# A target Young's modulus among crystals that contain niobium

The aim here is to find, among 10 crystals that contain niobium, one with a Young's modulus of 210 GPa to within 9 GPa. Each candidate is calculated in turn using PBEsol in VASP. For reference, the following table lists the volume per atom of each candidate, taken from earlier calculations.

| candidate | structure | volume per atom (Å³) |
|---|---|---|
| YNbO4 | C2/c | 12.069 |
| TaNbGe | P3m1 | 17.749 |
| Ba2TiNbO6 | P4/mmm | 13.152 |
| LiNbO3 | cubic perovskite | 12.081 |
| Ti3NbC4 | Pm-3m | 10.210 |
| TaNb3B4 | Pm-3m | 11.943 |
| NbW2 | cubic Laves | 17.157 |
| Rb2TaNbO6 | P4/mmm | 13.059 |
| Ba2YNbO6 | Fm-3m | 14.940 |
| NbAl6W | Cmmm | 15.226 |

The choice is guided by earlier results for crystals that contain niobium: those whose volume per atom is larger mostly have a Young's modulus that is lower.

First up is Ti3NbC4, which gives 490 GPa. With the result above the target, we try NbW2, whose volume per atom of 17.157 Å³ is larger. Its result is 213 GPa. That settles it: this is the crystal the search set out to find.